The strain along [1-100] under uniaxial stress at which the volume per atom of NbMoSeS3 (P3m1) reaches 18.55 Å³, within 0.01 Å³, is determined from PBE+D3(BJ) calculations performed with VASP. The search was confined to the discrete settings -1, -0.5, 0, +0.5 and +1 %.

At 0 %, a value of 18.50 Å³ is obtained.

The current value was too low. Given that stretching a crystal usually gives it more volume, a run at +0.5 % was carried out, and 18.56 Å³ was found. The result falls within the tolerance, and the search was terminated at this point.